For CrSb (NiAs type), the thickness of a film with (10-10) faces is varied until the density of states near the Fermi level is 0.508 states/eV per atom within 0.003 states/eV per atom. All runs use PBEsol in Quantum ESPRESSO. No settings other than 3.4, 6.8, 10.3 and 13.7 Å are available for runs.

First run at 10.3 Å: 0.513 states/eV per atom. This is too high, and one run does not show which way to go. A second run at 13.7 Å gives 0.506 states/eV per atom. That is close enough to the target, so the search stops here.